We search 16 crystals of two elements for one with a mean nearest-neighbour distance of 2.31 Å, give or take 0.03 Å, running optB88-vdW in CP2K for one candidate at a time. We already have the mean atomic mass of each candidate, listed here:

```
candidate           mean atomic mass (u)
AuPt2 (I4/mmm)                    195.71
NbPd2 (Immm)                      101.92
GaP (wurtzite)                     50.35
LaP (rock salt)                    84.94
Ta4W3 (R-3m)                      182.19
NaS (P6_3/mmc)                     27.52
TiO2 (I4_1/amd)                    26.62
Sn5C3 (Cm)                         78.70
CdI2 (P3m1)                       122.07
HfO2 (fluorite)                    70.16
InSe (P6_3/mmc)                    96.90
Na3Sb (P6_3/mmc)                   47.68
AlCo (CsCl type)                   42.96
ZrF (R-3m)                         55.11
TiGe2 (Cmcm)                       64.38
SiSn (zinc blende)                 73.40
```

Earlier results for crystals of two elements show that those with a higher mean atomic mass mostly have a larger mean nearest-neighbour distance. This guides the choice of candidates.

1. Starting candidate Ta4W3. Result: 2.75 Å.
2. That is too high, so we move to a crystal with a lower mean atomic mass: CdI2, at 122.07 u. It gives 3.05 Å.
3. CdI2 goes the wrong way despite its mean atomic mass. The mean atomic mass alone does not decide the outcome, and the search goes on. Since the value is too high, we try TiO2, which has a lower mean atomic mass (26.62 u). Result: 1.95 Å.
4. We fit a straight line to the last two results and find a mean atomic mass of about 57.86 u. Among the rest, ZrF (55.11 u) is nearest. It gives 2.29 Å.

This crystal fits 2.31 Å, so the search closes after four runs.